Going through crystals of space group P-3m1 that contain ruthenium to match a maximum atomic spin moment

The goal is to find, among 12 crystals of space group P-3m1 that contain ruthenium, one with a maximum atomic spin moment of 0.889 μB to within 0.100 μB. We compute the maximum atomic spin moment candidate by candidate, using PBE in VASP. Here is the mean nearest-neighbour distance for every candidate, taken from earlier calculations:

<table>
<tr><th>candidate</th><th>mean nearest-neighbour distance (Å)</th></tr>
<tr><td>CoRu5</td><td>2.61</td></tr>
<tr><td>Hg3Ru9BC2</td><td>2.22</td></tr>
<tr><td>Hg3Ru9B2C</td><td>2.23</td></tr>
<tr><td>Cu2Ru3</td><td>2.44</td></tr>
<tr><td>CoRu4</td><td>2.60</td></tr>
<tr><td>MnCo2RuGe2</td><td>2.47</td></tr>
<tr><td>Co2Ru3</td><td>2.41</td></tr>
<tr><td>Co3Ni2Ru</td><td>2.50</td></tr>
<tr><td>NiCu3Ru2</td><td>2.57</td></tr>
<tr><td>Co5Ru</td><td>2.48</td></tr>
<tr><td>Co2NiRu3</td><td>2.44</td></tr>
<tr><td>MnCo2RuPb2</td><td>2.67</td></tr>
</table>

Earlier results for crystals of space group P-3m1 that contain ruthenium show that those with a larger mean nearest-neighbour distance mostly have a larger maximum atomic spin moment, so we use that to choose.

First up is Hg3Ru9BC2, at 0.479 μB.

This undershoots. The search turns to Hg3Ru9B2C, whose mean nearest-neighbour distance is larger at 2.23 Å. The result is 0.546 μB.

The result lies below the target. The next candidate therefore has a larger mean nearest-neighbour distance, namely Co2Ru3 at 2.41 Å, and gives 0.913 μB.

This is the crystal that meets 0.889 μB, and we stop.